The goal is a band gap of 4.20 eV for Ca2SiO4 (I4/mmm), with a tolerance of 0.01 eV. We vary the biaxial strain in the (100) plane and calculate each case with PBEsol in FLEUR MaX-R8.1. Before these calculations, each structure had been relaxed with r2SCAN. The choice is restricted. Runs are possible at -1, 0, +1 and +2 %, and not at values in between.

Our first run is at +2 %. It yields 4.17 eV. The opening run, at one extreme of the settings, fell short of the target. Because of this, only settings on one side are left. We try +1 % next and obtain 4.20 eV. We are now within the tolerance, and the search is complete.